# The density across crystals of space group Cm and how to hit a target

We search 12 crystals of space group Cm for a density of 5.18 g/cm³, within 0.20 g/cm³, calculating one candidate after another with PBE as implemented in GPAW.

The mean atomic mass is already known for each candidate and is listed below.

```
candidate     mean atomic mass (u)
Ti7NiSi8                        39
Si2Ge5Sn                        67
W3MoSi5Ge3                      84
Cs2Sn4Br5Cl5                    82
BaSrHfTiO6                      55
ZrSiN2O                         33
CdHg3Te2SeS                    135
MgZn6CdO8                       41
GeSn6C5                         70
Zn4B3SbO10                      32
ZnFePBr                         58
Ga2Pd3Sn2                       99
```

For crystals of space group Cm, a higher mean atomic mass has mostly gone along with a higher density in earlier results. That trend guides which candidate to try.

1. The first candidate is BaSrHfTiO6, with a density of 6.67 g/cm³.
2. The last result is too high, which points to a crystal with a lower mean atomic mass. For Zn4B3SbO10, with 32 u, we get 4.45 g/cm³.
3. The last result is too low, which points to a crystal with a higher mean atomic mass. For MgZn6CdO8, with 41 u, we get 5.32 g/cm³.

That settles it: this is the crystal the search set out to find.